**Determination of the biaxial strain in the (001) plane at which Zn3P2 (P4_2/nmc) attains a prescribed volume per atom**

It is asked at which biaxial strain in the (001) plane the volume per atom of Zn3P2 (P4_2/nmc) reaches 18.06 Å³, within 0.03 Å³. The question is answered by calculations with HSE06 in VASP 6.6.1. The settings open to calculation are restricted to -3, -2, -1 and 0 %.

At 0 %, the first run yields 18.65 Å³. Because the current result is too high and stretching a crystal usually gives it more volume, the search proceeds to −1 %. The value found there is 18.45 Å³. A straight line through the last two runs reaches the target at about −3.0 %. The nearest available setting is −3 %, which gives 18.05 Å³. This value lies within the tolerance of the target, so the search is concluded after three runs.